Here the question was which of 13 crystals of space group Pm reaches a volume per atom of 20.386 Å³, to within 0.600 Å³. The candidates were done one after another with SevenNet-0+D3(BJ) in SevenNet.

Before starting, we already had the mean atomic mass for all candidates, given in the following table.

\begin{tabular}{lr}
\hline
candidate & mean atomic mass (u) \\
\hline
CdHg5Se3S3 & 120.7 \\
MgHg3Se4 & 117.7 \\
CaHfTiPbO6 & 57.0 \\
CsNaH2O2 & 31.7 \\
LaLuAl2O6 & 46.4 \\
Ga3In5Se5S3 & 79.6 \\
BaSrTe2O6 & 57.6 \\
AlGa3B2P6 & 37.0 \\
GeSn3Se7S & 84.5 \\
HfPtSe2S2 & 99.3 \\
Bi3SbTe6 & 151.4 \\
Mo4TeSe7 & 88.7 \\
K8Si3SnO12 & 29.5 \\
\hline
\end{tabular}

Among crystals of space group Pm, a higher mean atomic mass has mostly gone with a larger volume per atom in earlier results. I used that to guide the choice.

The first candidate is CaHfTiPbO6, and its volume per atom comes out at 13.242 Å³. The result is below the target. I therefore moved to a crystal with a higher mean atomic mass, namely HfPtSe2S2 (99.3 u), which gives 20.387 Å³. This is close enough to the target of 20.386 Å³, so the search ends here, after two runs.